For ZnTe (zinc blende), the share of Te replaced by Se is to be found at which the density equals 5.481 g/cm³ within 0.020 g/cm³. To this end, a series of calculations is performed in CP2K with PBE+D3(BJ). Runs were possible at 0, 25, 50 and 100 % only, and the discussion below is confined to these settings.

At 25 %, the initial calculation yields a value of 5.548 g/cm³. As the value exceeds the target and the direction of change is not yet known, a second run is carried out at 0 %. It gives 5.623 g/cm³. A linear estimate based on the last two runs places the target near 47 %. The closest setting that can be used is 50 %, and there the result is 5.467 g/cm³. This lies within the tolerance, and the search therefore ends after three runs.